Which biaxial strain in the (001) plane brings the mean nearest-neighbour distance of MgSiAs2 (I-42d) to 2.4274 Å, within 0.0010 Å? SevenNet-l3i5+D3(BJ) calculations in SevenNet 0.13.0 are made at several settings to find out. The available settings are limited to -3, -1.5, 0, +1.5 and +3 %.

The run at 0 % comes first and gives 2.4207 Å. It is known that stretching a crystal usually moves its atoms apart. The value so far being too low, +1.5 % was chosen next and gave 2.4268 Å. This is within the tolerance. The search ends after two runs.